Target Young's modulus within crystals of space group P1

Goal: find which of 12 crystals of space group P1 has a Young's modulus of 94.20 GPa, within 6.00 GPa. The Young's modulus is calculated for one candidate at a time with PET-OMAD-S in UPET 0.3.1. Known mean nearest-neighbour distance of the candidates, taken from earlier calculations:

```
candidate      mean nearest-neighbour distance (Å)
AlGaIn8As4P6                                 2.499
Mg4Si2GeSnN8                                 1.869
AlIn4SbAsP3                                  2.501
ScAl6GaN8                                    1.904
Al3Ga2InAs4P2                                2.418
HfSi2Ge2SnN8                                 1.800
TaNbMo2As8                                   2.565
Ga4In2Sb3AsP2                                2.466
Sr4Hf4Pb4BiAs                                2.896
GeSnBi2Te5                                   2.942
Al3GaIn8P12                                  2.439
AlIn4SbAs3P                                  2.530
```

For crystals of space group P1, earlier calculations found a lower Young's modulus mostly where the mean nearest-neighbour distance is larger. The next candidate is picked on that basis.

1. HfSi2Ge2SnN8 is calculated first and gives 205.49 GPa.
2. That is too high, so the next candidate should have a larger mean nearest-neighbour distance: Al3Ga2InAs4P2, with 2.418 Å, which gives 90.59 GPa.

That matches the target of 94.20 GPa within the tolerance. Search done after two runs.